For 13 crystals that contain cadmium, the band gap is computed candidate by candidate with r2SCAN in VASP until one reaches 0.76 eV within 0.10 eV.

Previously calculated formation energies for all candidates are as follows.

| candidate | formation energy (eV/atom) |
|---|---|
| ScAlCd4O7 (P6_3/mmc) | -2.035 |
| CdP2 (P4_32_12) | -0.196 |
| In2CdSnAs3P (Cc) | -0.272 |
| BeCd5SeS5 (Cm) | -0.799 |
| Mg3Cd5Si4 (P-43m) | 0.037 |
| Cd4Ag5 (I4/mmm) | -0.048 |
| Cd2SiH2O5 (Imm2) | -1.716 |
| RbCdBr3 (P6_3mc) | -1.548 |
| Cd2SeS (P6_3mc) | -0.767 |
| MgCd2Se2S (P3m1) | -0.941 |
| Cd4TeSeS2 (Cm) | -0.698 |
| Cd4Te3Se (I-42m) | -0.605 |
| CdHgTeSe (I-4m2) | -0.422 |

For crystals that contain cadmium, a smaller band gap is mostly found together with a higher formation energy, according to earlier results. Candidates are chosen accordingly. The search starts with Cd4Ag5: 0.00 eV. The result is too low. Next is a crystal with a lower formation energy: CdHgTeSe, with -0.422 eV/atom. It gives 0.00 eV. The last value lies below the target. Moving to a lower formation energy, MgCd2Se2S (-0.941 eV/atom) is calculated, and 0.72 eV is obtained. This crystal is therefore identified as the one sought, and no further candidates are examined.